### Tuning the density of Na2S (antifluorite) by biaxial strain in the (001) plane

At which biaxial strain in the (001) plane does the density of Na2S (antifluorite) reach 1.865 g/cm³, within 0.005 g/cm³? This is answered here by calculations with MACE-MPA-0+D3(BJ) in MACE. For reference, the available settings are -2, -1, 0, +1 and +2 %, and no others.

The search starts at 0 %, with a result of 1.917 g/cm³. The current value is too high. From physics, stretching a crystal usually lowers its density, so the search steps to +1 %. This gives 1.891 g/cm³. A linear estimate from the last two runs puts the target near +2.0 %. The closest setting that can be used is +2 %, and it gives 1.865 g/cm³. With this, the target of 1.865 g/cm³ is reached within the tolerance, and no further runs are needed.